I looked for the strain along [0001] under uniaxial stress at which Ti3V2Ge3 (P6_3/mcm) has a uniaxial stress of 4.56 GPa, allowing 0.50 GPa either way, and used PBE in CP2K 2026.2 for every run. The available settings are -1.6, -0.8, +0.8 and +1.6 %. No runs are possible between or beyond these values.

I began with a run at -0.8 % and got -2.51 GPa. The current value is too low. More stretching needs more tensile stress, so I chose +1.6 % as the next setting. It gave 4.67 GPa. The value of 4.67 GPa at +1.6 % is close enough to 4.56 GPa. In total I needed two runs.